Searching crystals of space group R-3c that contain oxygen for a wanted linear thermal expansion coefficient at 300 K

I want to find which of 9 crystals of space group R-3c that contain oxygen has a linear thermal expansion coefficient at 300 K of 38.6 ×10⁻⁶/K, within 1.0 ×10⁻⁶/K. I calculate the linear thermal expansion coefficient at 300 K for one candidate at a time with PBEsol in Quantum ESPRESSO.

Listing the bulk modulus of each candidate, taken from calculations done before:

```json
[
  {"candidate": "La2O3", "bulk modulus (GPa)": 107},
  {"candidate": "ZnCO3", "bulk modulus (GPa)": 131},
  {"candidate": "Al2O3", "bulk modulus (GPa)": 243},
  {"candidate": "MgCO3", "bulk modulus (GPa)": 112},
  {"candidate": "CdCO3", "bulk modulus (GPa)": 103},
  {"candidate": "NaNO3", "bulk modulus (GPa)": 29},
  {"candidate": "LiNO3", "bulk modulus (GPa)": 44},
  {"candidate": "CaSiO3", "bulk modulus (GPa)": 77},
  {"candidate": "In2O3", "bulk modulus (GPa)": 167}
]
```

Previous results for crystals of space group R-3c that contain oxygen link a higher bulk modulus with a smaller linear thermal expansion coefficient at 300 K in most cases, and I choose the next candidate with that in mind.

I started with MgCO3 and got 11.1 ×10⁻⁶/K. That falls short, so I went to a lower bulk modulus with NaNO3 (29 GPa): 39.4 ×10⁻⁶/K. That matches 38.6 ×10⁻⁶/K within tolerance, so I have my crystal.